# Which of the crystals of two elements reaches a given shear modulus

Using LDA in Quantum ESPRESSO, we work through 9 crystals of two elements, one at a time, in search of a shear modulus of 38.0 GPa within 7.0 GPa.

The following table shows the volume per atom of each candidate, taken from earlier calculations.

| candidate | structure | volume per atom (Å³) |
|---|---|---|
| NbH2 | fluorite | 7.6 |
| GaN | wurtzite | 11.1 |
| HfC | rock salt | 12.0 |
| ZrAu2 | I4/mmm | 17.8 |
| AlSb | zinc blende | 28.5 |
| TiN | zinc blende | 11.5 |
| Si3C5 | P-43m | 8.9 |
| BSb | zinc blende | 17.5 |
| LiI | rock salt | 24.4 |

Earlier results for crystals of two elements show that those with a larger volume per atom mostly have a lower shear modulus. This guides the choice of candidates.

The first candidate is HfC, and its shear modulus comes out as 199.4 GPa. We continue with AlSb, whose volume per atom is larger at 28.5 Å³, because the last result is too high. This yields 30.2 GPa. The value falls short of the target, so we move to ZrAu2, whose volume per atom of 17.8 Å³ is smaller. It gives 38.4 GPa. This crystal is the one the search looks for, so it ends here.